We look for a change in volume per atom of -0.7 %, within 0.1 %, among 10 point defects in crystals that contain niobium. The candidates are calculated one after the other with PBE+D3(BJ), run in GPAW. We start from values found in earlier calculations. The following table gives the distance to the site's neighbours for each candidate.

| candidate | crystal structure | defect | mean distance to neighbours (Å) |
|---|---|---|---|
| HfNbS4 | P-3m1 | 6.25% Bi | 2.968 |
| Nb4TeSe7 | P3m1 | Ta-doped, cell of 36 atoms | 2.595 |
| TaNbSe2S2 | P3m1 | 25% Br | 2.648 |
| TaNbTe2Se2 | P-6m2 | 25% In | 2.762 |
| Nb2WMoS8 | P3m1 | 12.5% Ta | 2.447 |
| NbMo3SeS7 | P3m1 | Sb-doped, cell of 36 atoms | 2.940 |
| NbW2MoSe8 | Pmm2 | S-doped, cell of 24 atoms | 2.416 |
| TaNbS4 | P-6m2 | As-doped, cell of 24 atoms | 2.607 |
| TaNbSe3S | P3m1 | Bi-doped, cell of 36 atoms | 3.037 |
| NbW2MoS8 | P-6m2 | As-doped, cell of 36 atoms | 2.552 |

We can make use of earlier results for point defects in crystals that contain niobium. In those, the distance to the site's neighbours and the change in volume per atom mostly rise together, so a larger distance to the site's neighbours points to a larger change in volume per atom.

We begin with TaNbTe2Se2 with 25% In. Its change in volume per atom comes out as 2.6 %. That is too high, so next we pick a crystal with a smaller distance to the site's neighbours: Nb2WMoS8 with 12.5% Ta, at 2.447 Å. It gives 0.0 %. We are above the target, so the next crystal should have a smaller distance to the site's neighbours. S-doped NbW2MoSe8 fits, with 2.416 Å, and gives -0.7 %. The result lies within the tolerance, so we have found the crystal we wanted after three runs.